**The elastic constant C11 of crystals of space group R-3: a screening**

We search 8 crystals of space group R-3 for one whose elastic constant C11 equals 285.49 GPa within 6.00 GPa. Each candidate in turn gets a calculation with SevenNet-l3i5 in SevenNet.

Earlier calculations give the mean nearest-neighbour distance of each candidate, as the following table lists.

| candidate | mean nearest-neighbour distance (Å) |
|---|---|
| Zr3Hf3AlPb | 2.85 |
| Li2NbBiO6 | 2.00 |
| Li2NbSbO6 | 2.01 |
| LiNbS3 | 2.42 |
| Zr3Hf3AlGe | 2.78 |
| NbCu2BiO6 | 1.95 |
| Li2NbAsO6 | 1.90 |
| La2AlRuO6 | 2.04 |

Among crystals of space group R-3, a larger mean nearest-neighbour distance mostly goes with a lower elastic constant C11, as earlier results show. The search uses this to choose its candidates.

1. The search starts with LiNbS3, whose elastic constant C11 comes out as 69.39 GPa.
2. The result lies below the target. We therefore turn to Li2NbAsO6, whose mean nearest-neighbour distance of 1.90 Å is smaller, and obtain 301.62 GPa.
3. A straight line through the last two results puts the target at a mean nearest-neighbour distance of about 1.94 Å. Among the crystals left, NbCu2BiO6 comes nearest with 1.95 Å, and it gives 218.40 GPa.

The search ends here without a match. The results so far, together with the rule that guides the search, place the wanted crystal at a mean nearest-neighbour distance between 1.90 Å and 1.95 Å, but none of the untried candidates falls in that range. The closest result is that of Li2NbAsO6, at 301.62 GPa.